Target: a band gap of 4.2 eV, with a tolerance of 0.2 eV, from a pool of 10 crystals that contain arsenic. We calculate candidates one by one with HSE06@PBE in GPAW 26.7.0. The atoms sit where a prior PBE relaxation put them. Here is the mean atomic mass of every candidate, which we know beforehand.

| candidate | structure | mean atomic mass (u) |
|---|---|---|
| Al4GaAsP4 | Cm | 38 |
| Al3Ga3As2P4 | Pmm2 | 47 |
| CdAs2 | Pna2_1 | 87 |
| AlAsO4 | I-4 | 28 |
| NbAsO4 | Pnna | 39 |
| Al4SbAs2P | Cm | 51 |
| NbAsO5 | P4/nmm | 35 |
| Al2SbAs | P-4m2 | 63 |
| KAs4IO6 | P6/mmm | 47 |
| Al5GaSb4AsP | Pm | 66 |

We can use what is known for crystals that contain arsenic. In earlier results, those with a higher mean atomic mass mostly had a smaller band gap, so that is how we pick.

1. Starting with Al5GaSb4AsP, we get 1.1 eV.
2. Too low. We move to a lower mean atomic mass and take NbAsO5, with 35 u, which gives 5.2 eV.
3. That is too high, so the next pick has a higher mean atomic mass: Al3Ga3As2P4, at 47 u. It gives 2.1 eV.
4. A linear estimate through the last two points suggests a mean atomic mass near 39 u. NbAsO4, with 39 u, is the nearest candidate left, and it gives 4.1 eV.

The search stops with this crystal, since it is the one we were looking for.